Finding the biaxial strain in the (11-20) plane for a target band gap in MgZn2CdO4 (P3m1)

For MgZn2CdO4 (P3m1), the biaxial strain in the (11-20) plane is varied until the band gap reaches 0.50 eV, within 0.01 eV. Each value comes from PBE in VASP. Runs are only possible at the settings 0, +0.75, +1.5 and +2.25 %.

A first run at +1.5 % yields 0.46 eV.

This falls short of the target. A run at +0.75 % is needed to see which way to go, and it yields 0.50 eV. This meets the target of 0.50 eV within tolerance, and the search ends after two runs in total.